We look for the biaxial strain in its plane at which the film height of Bi3SbTe6 (single layer) reaches 7.300 Å, within 0.030 Å, and answer this with MACE-MPA-0+D3(BJ) calculations in MACE 0.3.16. We restrict the search to -3, -1.5, 0, +1.5 and +3 %, since the setup allows runs at these settings only.

At 0 %, the first calculation yields 7.524 Å. We are above the target, but one result cannot show the direction. A second run at −1.5 % gives 7.652 Å. The last two runs define a straight line that meets the target at roughly +2.6 %. We take +3 %, the nearest available setting, and obtain 7.251 Å. Since the target falls between the values at 0 % and +3 %, the next run is at +1.5 %. It yields 7.390 Å. The results for the neighbouring settings +1.5 % and +3 % straddle 7.300 Å, and neither is close enough. The search settles on +3 %, the closer of the two, with 7.251 Å. A linear fit between them reaches the target at about +2.5 %.

We list the runs from this report in the table below, keeping the order in which they were made.

| strain (%) | height (Å) |
|---|---|
| 0 | 7.524 |
| −1.5 | 7.652 |
| 3 | 7.251 |
| 1.5 | 7.390 |